## Finding the biaxial strain in the (001) plane that gives Cd4TeSeS2 (Cm) the volume per atom we want

You wanted to know at which biaxial strain in the (001) plane Cd4TeSeS2 (Cm) has a volume per atom of 29.30 Å³, to within 0.05 Å³. I ran PET-OMat-S in UPET at several settings to find out. Only -3, -2, -1 and 0 % are available as settings for these runs.

First I tried 0 % and got 29.47 Å³.

With the current value too high, and given that stretching a crystal usually gives it more volume, the sensible next step was -2 %. It produced 28.92 Å³.

Going by a straight line through the last two points, about -0.6 % should hit the target. The nearest setting, -1 %, gave 29.21 Å³.

Neither of the adjacent settings -1 % and 0 % gets within the tolerance, although 29.30 Å³ lies between what they give. The best of them is -1 %, with 29.21 Å³. By linear interpolation the target would be reached at about -0.7 %, which is not one of the available settings.